Goal: among 17 films with (100) faces that contain phosphorus, find one whose ionisation energy is 5.080 eV within 0.020 eV. Method: PBEsol calculations in VASP 6.6.1, one candidate after another.

The following table gives the mean nearest-neighbour distance of the candidates, taken from earlier calculations.

| candidate | crystal structure | film | mean nearest-neighbour distance (Å) |
|---|---|---|---|
| AlGa2P3(100) | I-4m2 | 5.8 Å | 2.338 |
| NbPO5(100) | P4/nmm | 12.9 Å | 1.606 |
| AlInAsP(100) | Pmn2_1 | 6.1 Å | 2.416 |
| Ga3In3As5P(100) | – | 12 Å, P at the surface | 2.453 |
| Ga2InSb2P(100) | I-4m2 | 8.5 Å | 2.535 |
| Ga5As4P(100) | Imm2 | 6.0 Å | 2.405 |
| Al3Ga2As3P2(100) | Imm2 | 5.9 Å | 2.398 |
| Al3In2AsP4(100) | Imm2 | 8.0 Å | 2.392 |
| Al3In2P5(100) | Imm2 | 6.0 Å | 2.385 |
| GaIn4P5(100) | Imm2 | 6.1 Å | 2.458 |
| Al2InP3(100) | Imm2 | 7.9 Å | 2.370 |
| AlGa2AsP2(100) | I-4m2 | 7.8 Å | 2.353 |
| AlGa4P5(100) | I-4m2 | 5.8 Å | 2.337 |
| Al2Ga2P3Cl3(100) | C2 | 10.2 Å | 2.345 |
| In5As2P3(100) | I-4m2 | 4.2 Å | 2.513 |
| In5As4P(100) | I-4m2 | 4.3 Å | 2.562 |
| Al4GaP5(100) | I-4 | 13.0 Å | 2.326 |

To decide which candidate to try, we use what is known about films with (100) faces that contain phosphorus. Earlier results show that those with a larger mean nearest-neighbour distance mostly have a lower ionisation energy.

The first calculation is for AlGa4P5(100) and gives 5.445 eV. To lower the result, we choose a larger mean nearest-neighbour distance. The candidate Ga3In3As5P(100) (2.453 Å) gives 5.089 eV. The result lies within the tolerance around the target, which makes this crystal the answer to the search.